The aim was to find the biaxial strain in the (0001) plane that brings the mean nearest-neighbour distance of Ir5B4 (P6_3/mmc) to 2.137 Å, within 0.001 Å. The calculations used PET-OMAD-S in UPET. Only the settings 0, +1, +2 and +3 % can be computed.

A first calculation at 0 % yielded 2.132 Å. So far the result is too low. It is known that stretching a crystal usually moves its atoms apart. The search therefore moves to +1 %. There the value is 2.138 Å. This meets the tolerance. In total, the search required two runs.